### Crystals of three elements: search by density

This page follows a search among 10 crystals of three elements for a density of 3.6 g/cm³, within 0.2 g/cm³. Each candidate gets its own rev-vdW-DF2 calculation in CP2K. We start from the mean atomic mass, already known for all candidates:

| candidate | mean atomic mass (u) |
|---|---|
| Na3SbS4 (I-43m) | 40 |
| PdPtSi (half-Heusler) | 110 |
| Zr2HfN3 (I4/mmm) | 67 |
| TiRuP (P-62m) | 60 |
| TiNiSi (half-Heusler) | 45 |
| Ge5Te4Se (I4/mmm) | 95 |
| Cu6SnSb (Pmm2) | 78 |
| TiWSe4 (Pmma) | 91 |
| Ga5As3P2 (R3m) | 64 |
| SiGe2C (P-6m2) | 46 |

Among crystals of three elements, a higher mean atomic mass mostly goes with a higher density, according to earlier results. This guides which candidate we try.

Our first calculation, for PdPtSi, yields 11.7 g/cm³.

We need a lower result, so we take Na3SbS4, with a lower mean atomic mass of 40 u. The calculation gives 2.9 g/cm³.

A straight line through the last two results puts the target at a mean atomic mass of about 46 u. Of the crystals left, SiGe2C comes nearest, with 46 u. It gives 3.5 g/cm³.

That makes this crystal the one we want, and we stop here.